Which of 12 films with (010) faces has an electron affinity of 2.7 eV, within 0.1 eV? Candidates were calculated one at a time using PBE in CP2K 2026.2. Structural relaxation had been done separately, with r2SCAN.

From earlier calculations, the band gap was available for every candidate:

```
candidate      crystal structure    film  band gap (eV)
ZrGeO4(010)                 Cmmm  10.0 Å            0.6
LaLuO3(010)               P2_1/m   5.6 Å            2.3
La3LuO6(010)                  Cm   7.7 Å            2.8
YGaIn2N4(010)                 Cm   5.4 Å            0.6
Ga2InAs3(010)             Cmc2_1   3.5 Å            1.7
KCSN(010)                   Pbcm   9.9 Å            4.3
Al4GaAs5(010)                 Cm   4.0 Å            1.9
ScInN2(010)                 Pmmn   9.2 Å            1.4
PbSO3(010)                P2_1/m   5.3 Å            3.4
BaCSNCl(010)              P2_1/m   4.6 Å            4.2
ZrHfO4(010)                 Pmmn   5.3 Å            2.5
ZrO2(010)                 P2_1/c   5.2 Å            2.2
```

Previous results for films with (010) faces had shown that a larger band gap was mostly accompanied by a smaller electron affinity, and the next pick was based on this.

KCSN(010) was calculated first. Its electron affinity came out at 1.7 eV.

The value was below the target. PbSO3(010) followed, with a smaller band gap of 3.4 eV, and yielded 2.7 eV.

PbSO3(010) gave 2.7 eV and met the target. The search was closed after two runs.